Screening crystals that contain cobalt for a target mean nearest-neighbour distance

Sought among 15 crystals that contain cobalt: a mean nearest-neighbour distance of 2.6047 Å, within 0.0100 Å. Candidates are calculated one at a time with RPBE in VASP.

Already known mean atomic mass per candidate:

| candidate | structure | mean atomic mass (u) |
|---|---|---|
| CoNiSi4 | P4/nmm | 38.3 |
| CoRe2Si | F-43m | 114.9 |
| CoAs2 | Pnnm | 69.6 |
| Ti2CoPt | P4/mmm | 87.4 |
| Co2Ni2Pt3Ru | P4mm | 115.2 |
| AlCo | R-3m | 43.0 |
| CoRh | P4/mmm | 80.9 |
| CoNiSi4 | P4/mmm | 38.3 |
| Ti2CoSi | F-43m | 45.7 |
| Cr2GaCo | Heusler | 58.2 |
| Fe2Co3Pd3 | P-4m2 | 76.0 |
| AlGaCo2 | P4/mmm | 53.6 |
| CoCu3 | Cu3Au type | 62.4 |
| CoGe | P2_13 | 65.8 |
| AlCo | P4/nmm | 43.0 |

Earlier results for crystals that contain cobalt show that a higher mean atomic mass mostly goes with a larger mean nearest-neighbour distance. This guides the choice of candidates.

1. For AlCo (R-3m), the first candidate, mean nearest-neighbour distance is 2.5149 Å.
2. Below the target, so a higher mean atomic mass is tried next. CoGe, at 65.8 u, gives 2.3929 Å.
3. Contrary to the rule of thumb, CoGe moved the result away from the target. Something besides mean atomic mass matters here. The search goes on. Since the target is undershot, the next candidate is CoRe2Si, whose mean atomic mass is higher at 114.9 u, and it returns 2.6029 Å.

Close enough to 2.6047 Å, so this is the crystal sought.